The target is a mean nearest-neighbour distance of 3.2830 Å for Tl3Br2Cl (P-6m2), with a tolerance of 0.0020 Å. The biaxial strain in the (0001) plane is varied, and each setting is calculated with PET-MAD-S 1.6 in UPET. Only the values -2.4, -1.2, 0, +1.2 and +2.4 % can be sampled in the calculations.

At 0 %, the first run gives 3.2895 Å. The last value was too high. It is known that stretching a crystal usually moves its atoms apart. This points to -2.4 % as the next setting. The run gave 3.2691 Å.

A straight line through the last two runs reaches the target at about -0.8 %. The nearest available setting is -1.2 %, which gives 3.2790 Å. None of the available settings fits. The target of 3.2830 Å lies between the results of the neighbouring settings -1.2 % and 0 %. Neither is close enough. The best is -1.2 %, which gives 3.2790 Å. By a straight line, the target would be reached at about -0.7 %.

The table below lists all runs in the order in which they were made.

| strain (%) | mean nearest-neighbour distance (Å) |
|---|---|
| 0 | 3.2895 |
| -2.4 | 3.2691 |
| -1.2 | 3.2790 |